Aim of this experiment: find the biaxial strain in the (001) plane that brings the volume per atom of HfTi2NbSi4 (Pmmm) to 15.48 Å³ (tolerance 0.03 Å³). Method: PBEsol, as implemented in VASP. Keep in mind that calculations are possible at -2, -1, 0, +1 and +2 % and at no other settings.

At 0 %, the first calculation gives 15.21 Å³. Known from physics: stretching a crystal usually gives it more volume. With the current value too low, the search moves to +1 % and obtains 15.36 Å³. Drawing a straight line through the last two results, we expect the target near +1.8 %. The closest setting we can use is +2 %. It gives 15.50 Å³. The target is reached within the tolerance after three runs, and the search is complete.

The following table summarises the runs in the sequence in which they were performed.

| strain (%) | volume per atom (Å³) |
|---|---|
| 0 | 15.21 |
| 1 | 15.36 |
| 2 | 15.50 |